Target for WMoO6 (Imma): a lattice parameter c of 7.852 Å, within 0.009 Å. I vary the pressure and calculate each setting with optB88-vdW in CP2K 2026.2. Runs are possible at 0, 2, 4 and 6 GPa only, so I have to work with those points.

I start at 0 GPa, which gives 8.037 Å.
The last result is too high, and pressure usually shortens the lattice parameters. I therefore chose 2 GPa as the next setting. Result: 7.960 Å.
From a straight line through the last two runs the target should lie at about 4.8 GPa. At 4 GPa, the closest I can use, I get 7.899 Å.
A straight line through the last two runs reaches the target at about 5.5 GPa. The nearest available setting is 6 GPa, which gives 7.849 Å.
This is close enough to 7.852 Å, and the search ends.